For Hf2N (rutile) we ask which biaxial strain in the (001) plane gives a maximum zone-centre phonon frequency without LO shift of 436.8 cm⁻¹ within 2.0 cm⁻¹. The answer comes from a series of SevenNet-l3i5 calculations carried out in SevenNet. The available settings are 0, +1.2, +2.4 and +3.6 %, and no others can be used for a run.

We begin with 0 %, which gives 462.8 cm⁻¹.

With the first run at one end of the range giving too high a value, the search can only continue toward the other end. The next step is +2.4 %, which yields 437.1 cm⁻¹.

Since this lies within the tolerance, we stop here.